The search is among 10 crystals that contain antimony. The target is a maximum atomic spin moment of 3.568 μB, within 0.100 μB. Calculations are made singly, with WC in FLEUR. The crystal structures were relaxed beforehand with PBE. This is a different method.

The density of states near the Fermi level of each candidate is known from earlier calculations. The values are listed below.

```
candidate      structure  DOS within 0.2 eV of the Fermi level (states/eV per atom)
MnCuSb      half-Heusler                                                        0.5
Nd2SbO2           I4/mmm                                                        5.2
MnNi2Sb          Heusler                                                        0.6
Mn2NiAuSb2           R3m                                                        0.2
InCoAu2Sb           P3m1                                                        1.1
Ni2WSb           Heusler                                                        1.3
MnNiSb      half-Heusler                                                        0.3
VNi2Sb           Heusler                                                        1.1
MnPdSb      half-Heusler                                                        0.3
PrSbTe            P4/nmm                                                        4.5
```

The choice is guided by earlier results for crystals that contain antimony. In these, a higher density of states near the Fermi level mostly went with a smaller maximum atomic spin moment.

The search begins with MnCuSb. It gives 3.927 μB. Too high a value is found. Next comes InCoAu2Sb, whose density of states near the Fermi level is higher, at 1.1 states/eV per atom. The result is 1.620 μB. The last two results are joined by a straight line. It meets the target near a density of states near the Fermi level of 0.6 states/eV per atom. So MnNi2Sb is taken, at 0.6 states/eV per atom, and gives 3.597 μB. The crystal sought has therefore been found.